### Search over share of Pt replaced by Pd for a chosen formation energy of Pt2SiGe (Pm)

At which share of Pt replaced by Pd does the formation energy of Pt2SiGe (Pm) come to -0.6093 eV/atom, within 0.0030 eV/atom? This was answered with PBEsol calculations in VASP. Runs were possible only at 0, 25, 62.5, 87.5 and 100 %.

The search started at 0 %, which gave -0.6212 eV/atom.
An initial value below the target, obtained at the limit of the range, left settings on only one side to try. Next was 62.5 %: -0.5975 eV/atom.
The last two results, joined by a straight line, pointed to about 31 %. The nearest setting was 25 %, which gave -0.6094 eV/atom.
This was close enough to -0.6093 eV/atom to end the search. In total it took three runs.